### Which of the crystals of space group Fm-3m that contain iridium has the wanted formation energy

Using VASP with r2SCAN, we calculate the formation energy of 8 crystals of space group Fm-3m that contain iridium one at a time, until one reaches 0.18 eV/atom within 0.04 eV/atom.

For reference, we list the mean nearest-neighbour distance of each candidate. These values come from earlier calculations.

| candidate | mean nearest-neighbour distance (Å) |
|---|---|
| Ir7Sb | 2.763 |
| HfTiIr6 | 2.759 |
| Cu3Ir | 2.523 |
| HfNbIr6 | 2.773 |
| HfVIr6 | 2.744 |
| HfTaIr6 | 2.773 |
| HfFeIr6 | 2.749 |
| Ir7W | 2.732 |

Among crystals of space group Fm-3m that contain iridium, a larger mean nearest-neighbour distance has mostly gone together with a lower formation energy in earlier results. This helps us decide which candidate to try next.

Our starting candidate is Ir7Sb. Its formation energy turns out to be 0.06 eV/atom. Since the value is too low, the next candidate should have a smaller mean nearest-neighbour distance. We take HfVIr6, with 2.744 Å, which gives -0.69 eV/atom. The calculation for HfVIr6 moved away from the target. This shows that the mean nearest-neighbour distance is not the only thing that counts, and we continue. We are below the target, and a crystal with a smaller mean nearest-neighbour distance comes next: Cu3Ir, at 2.523 Å. Its result is 0.17 eV/atom. This crystal is the one we were looking for, so the search ends here.